Finding the biaxial strain in the (001) plane that gives Fe2NiPtB4 (Pm) a target volume per atom

We want the volume per atom of Fe2NiPtB4 (Pm) to come to 8.337 Å³, give or take 0.005 Å³, and we look for the biaxial strain in the (001) plane that does this. Each run is a PBEsol calculation in VASP 6.6.1. Only -3, -2, -1 and 0 % can be chosen as settings for a run.

We begin with 0 %, which gives 8.402 Å³. The value so far is too high. Since stretching a crystal usually gives it more volume, the next run uses -1 %, which gives 8.370 Å³. A linear estimate from the last two runs puts the target near -2.0 %. We run at -2 %, the closest available setting, and get 8.334 Å³. With this, we are within the tolerance of the target, and no further runs are needed.